**Finding the pressure at which GaB3PN3 (Pmm2) reaches the wanted lattice parameter b**

At which pressure does the lattice parameter b of GaB3PN3 (Pmm2) come to 6.2615 Å, within 0.0400 Å? We answer this with rev-vdW-DF2 calculations in VASP. At present, runs can be done only at 0, 2, 4 and 8 GPa.

The first result, at 0 GPa, is 6.6159 Å.

The value so far is too high. Since pressure usually shortens the lattice parameters, the next run used 4 GPa, which gave 6.0536 Å.

A straight line through the last two results meets the target at about 2.5 GPa, so we run at the nearest available setting, 2 GPa, and get 6.2775 Å.

This is within tolerance of the target, so the search ends.